Search over biaxial strain in the (0001) plane for the target in-plane stress of TiZn2 (P6_3/mmc)

The question is which biaxial strain in the (0001) plane gives TiZn2 (P6_3/mmc) an in-plane stress of −9.317 GPa, within 0.800 GPa. It was answered by calculations with PBEsol in VASP. Calculations are available only at the following settings: -3, -1.5, +1.5 and +3 %.

A first calculation at −1.5 % yields −4.187 GPa.

The value so far is too high. Since more stretching needs more tensile stress, the next setting to try is −3 %, which gives −8.983 GPa. That meets the target within the tolerance, which ends the search after two runs.